The task was to find, by calculation with optB88-vdW in VASP, the share of Ni replaced by Pt at which LaNi5 (P6/mmm) has a density of states near the Fermi level of 0.945 states/eV per atom within 0.020 states/eV per atom. I should say that runs are possible at 0, 20, 60, 80 and 100 % and at nothing in between.

The first setting tried was 100 %, and it gave 0.704 states/eV per atom. Next comes 60 %, with a result of 0.950 states/eV per atom. The reason for this choice is that the first run, at an end of the available settings, gave a value that was too low, which leaves only one side open.

That meets the target within the tolerance, so there was no need to go further. In all, the search used two runs. Between the runs, an interpolation puts exactly 0.945 states/eV per atom at about 60.8 %.